Among 11 crystals of three elements, one was sought with a mean nearest-neighbour distance of 3.060 Å, within 0.050 Å. The PET-OMAD-S calculations, run in UPET 0.3.1, took one candidate at a time.

The table gives the mean atomic mass of each candidate, known in advance.

```json
[
  {"candidate": "Ni3IrSi8 (Pm-3m)", "mean atomic mass (u)": 49},
  {"candidate": "Sr4IBr7 (Cm)", "mean atomic mass (u)": 86},
  {"candidate": "KTaO3 (cubic perovskite)", "mean atomic mass (u)": 54},
  {"candidate": "YHO2 (Pmn2_1)", "mean atomic mass (u)": 30},
  {"candidate": "SrCu2O2 (I4_1/amd)", "mean atomic mass (u)": 49},
  {"candidate": "BaHgAs (P6_3/mmc)", "mean atomic mass (u)": 138},
  {"candidate": "CsYAl8 (C2/m)", "mean atomic mass (u)": 44},
  {"candidate": "GaCdPt (half-Heusler)", "mean atomic mass (u)": 126},
  {"candidate": "HfTi3O8 (Cm)", "mean atomic mass (u)": 38},
  {"candidate": "Ti4Al3In (Cmmm)", "mean atomic mass (u)": 48},
  {"candidate": "MgZnTe2 (P-4m2)", "mean atomic mass (u)": 86}
]
```

For crystals of three elements, earlier results suggested that a higher mean atomic mass usually meant a larger mean nearest-neighbour distance, so the search followed that lead.

The calculation for HfTi3O8, the first candidate, gave 1.856 Å.

The value was too low, pointing to a higher mean atomic mass. The next candidate, GaCdPt with 126 u, gave 2.665 Å.

That was too low, so the next candidate had a higher mean atomic mass: BaHgAs, with 138 u. It gave 3.049 Å.

This was the crystal in question, since its value lay within the tolerance of the target.